A volume per atom of 7.61 Å³, within 0.40 Å³, is sought among 11 crystals that contain hydrogen. For this purpose, the candidates are calculated individually with VASP at the PBE level.

For all candidates, the mean atomic mass is available beforehand. The values are listed below.

\begin{tabular}{lr}
\hline
candidate & mean atomic mass (u) \\
\hline
HO (P4\_12\_12) & 8.5 \\
Be4H (P-3m1) & 7.4 \\
Hf3H (P6\_322) & 134.1 \\
CaH12Cl2O6 (P321) & 10.4 \\
Al2BH (P-3m1) & 16.4 \\
NaOs2H6 (Immm) & 45.5 \\
Be3H2 (P4/mbm) & 5.8 \\
CaH (rock salt) & 20.5 \\
Ti3H (Fm-3m) & 36.2 \\
VH2 (fluorite) & 17.7 \\
AlH2 (Pnnn) & 9.7 \\
\hline
\end{tabular}

In earlier results for crystals that contain hydrogen, the mean atomic mass and the volume per atom mostly increase together. This relation, limited to crystals that contain hydrogen, served as a guide in the search.

A first calculation is performed for Al2BH and yields a volume per atom of 10.62 Å³. Since the value is too high, the search moves to a lower mean atomic mass. For Be3H2, with 5.8 u, 6.39 Å³ is obtained. Based on a straight line through the last two values, the target lies at a mean atomic mass of approximately 8.9 u. The closest candidate not yet calculated is HO, at 8.5 u, and its result is 8.40 Å³. A crystal with a lower mean atomic mass is required because the result lies above the target. Be4H, with a mean atomic mass of 7.4 u, is calculated next and gives 7.25 Å³. This is within the tolerance of the target, 7.61 Å³, and this crystal is therefore identified as the one sought. The search ended after four runs.